We seek the strain along [010] under uniaxial stress for which the band gap of Ge4Se3S (P2_1) equals 0.897 eV within 0.020 eV. The calculations are done with rev-vdW-DF2 using VASP. Calculations could be carried out at -2.4, -1.2, 0, +1.2 and +2.4 % and at no other settings.

A first calculation at 0 % returns 0.758 eV. The value is too low. A single run cannot show the trend, so we also run at +2.4 %. That gives 0.908 eV.

This value meets the target of 0.897 eV within the tolerance. The search is complete. By interpolation, the setting for exactly 0.897 eV is about +2.22 %.